# LaYO3 (P-3m1): setting the mean nearest-neighbour distance by varying the shear strain between [11-20] and [1-100]

At which shear strain between [11-20] and [1-100] does the mean nearest-neighbour distance of LaYO3 (P-3m1) come to 2.3597 Å, within 0.0005 Å? This was determined from PBE calculations in Quantum ESPRESSO 7.5. Calculations can be carried out at 0, +1.12, +2.25 and +3.38 % only.

A first calculation was made at +1.12 %, giving 2.3632 Å.

As the result is too high and the direction is not yet clear from one point, 0 % was tried as well. This gives 2.3669 Å.

From a straight line through the two most recent results, the target should be met near +2.2 %. The run was made at +2.25 %, the nearest possible setting, giving 2.3598 Å.

This falls within the tolerance, so the search is complete after three runs.